This memo tracks a search: for ZrN (rock salt), what share of Zr replaced by Hf brings the mean nearest-neighbour distance to 2.2716 Å within 0.0007 Å? Each run uses PBEsol in GPAW 26.7.0. Keep in mind that the calculations can only be done at 0, 25, 50 and 75 %.

First up is 50 %, giving 2.2624 Å. Too low so far. One run is not enough to know which way to go, so a second one at 0 % follows, giving 2.2720 Å. That result is within the tolerance, which wraps up the search after two runs. Interpolated between runs, the setting for exactly 2.2716 Å comes to about 2.1 %.